### Search among crystals of space group R3 for a given maximum zone-centre phonon frequency without LO shift

Which of 15 crystals of space group R3 has a maximum zone-centre phonon frequency without LO shift of 527.44 cm⁻¹, within 10.00 cm⁻¹? Candidates are calculated one after another with MACE-MPA-0, run in MACE 0.3.16. For guidance, the already known mean atomic mass of every candidate is tabulated below.

```
candidate  mean atomic mass (u)
Ti2GaCuO6                    32
LiAuIr2O6                    68
FeNi2AsO6                    34
AlCo4Ge3                     60
LiPb2BiO6                    73
Li2BiSbO6                    44
MgZn5Se6                     69
Sc2TiBiO6                    44
ScAl2InS6                    41
Mg2ZrSiO6                    26
Sc2TiInO6                    35
ScTi2BiO6                    45
Sc2SnPbO6                    51
NiSbO3                       46
In5BN6                       56
```

Among crystals of space group R3, a higher mean atomic mass has mostly gone with a lower maximum zone-centre phonon frequency without LO shift in earlier results. The choice is guided by this.

First candidate: Ti2GaCuO6. Result: 646.85 cm⁻¹. The result is too high, so a crystal with a higher mean atomic mass is taken next: NiSbO3, with 46 u. It gives 601.67 cm⁻¹. A straight line through the last two results puts the target at a mean atomic mass of about 69 u. Of those left, MgZn5Se6 comes nearest (69 u) and gives 267.27 cm⁻¹. From a straight line through the two latest results, a mean atomic mass of about 51 u is expected to meet the target. Sc2SnPbO6, with 51 u, is nearest among the remaining ones. Result: 614.54 cm⁻¹. The last two results, joined by a straight line, point to a mean atomic mass of about 56 u. Nearest among those left is In5BN6 (56 u), which gives 611.15 cm⁻¹. Since the last value exceeds the target, a candidate with a higher mean atomic mass is chosen. LiAuIr2O6 (68 u) gives 534.06 cm⁻¹. This crystal matches the target, so the search is stopped. Total: six runs.